### Target lattice parameter c for Ta2CrN3 (P-62m): a search over pressure

I search for the pressure that brings the lattice parameter c of Ta2CrN3 (P-62m) to 2.8532 Å ± 0.0010 Å, calculating with PBEsol in VASP 6.6.1. Runs are available at 0, 3, 6, 9 and 12 GPa and at no other settings.

I start at 0 GPa and obtain 2.8754 Å.

My current result is too high, and pressure usually shortens the lattice parameters. I therefore chose 3 GPa and obtained 2.8678 Å.

Fitting a straight line to the last two runs, I expect the target near 8.8 GPa. The run at 9 GPa, the nearest option, gives 2.8536 Å.

The value is close enough to 2.8532 Å, so I end the search after three runs.